The task is to find, among 11 crystals of space group Cmmm, a crystal whose formation energy is −1.6573 eV/atom to within 0.0800 eV/atom. The formation energy is computed with PBEsol in VASP 6.6.1, one crystal after another.

Earlier calculations give the mean nearest-neighbour distance of each candidate, as listed in the table below.

```
candidate   mean nearest-neighbour distance (Å)
VGeO4                                     1.898
Ag6ICl5                                   2.682
Sc2GaInN4                                 2.188
FeW                                       2.571
MoSnO4                                    2.027
CdSn2Pb3S6                                2.786
SiGeSn2O8                                 1.865
Ni3Pd                                     2.532
TiSO4                                     1.918
GePbO4                                    1.948
Ti2Mo2CN                                  2.061
```

In earlier work on crystals of space group Cmmm, crystals with a larger mean nearest-neighbour distance mostly had a higher formation energy. We rely on this trend, within crystals of space group Cmmm, to pick the next candidate.

Our first candidate, Ti2Mo2CN, gives −0.7701 eV/atom. The value exceeds the target, so SiGeSn2O8, with a smaller mean nearest-neighbour distance of 1.865 Å, comes next and gives −1.9521 eV/atom. From the last two results, a linear estimate gives a mean nearest-neighbour distance of about 1.914 Å. Among the crystals not yet calculated, TiSO4 is closest with 1.918 Å. Its result is −1.6505 eV/atom. This crystal matches the target of −1.6573 eV/atom, and the search ends after three runs.